This work finds, by PBEsol calculations with Quantum ESPRESSO, the thickness of a film with (10-10) faces for which the work function of NbW2 (P-3m1) equals 4.280 eV to within 0.004 eV. The accessible settings are limited to 3.9, 7.8, 11.7 and 15.6 Å.

Initially, at 7.8 Å, the value is 4.351 eV. This is too high, and one run does not indicate the direction, so a second run at 11.7 Å follows. It gives 4.283 eV. This value is within the tolerance, and the search stops here after two runs.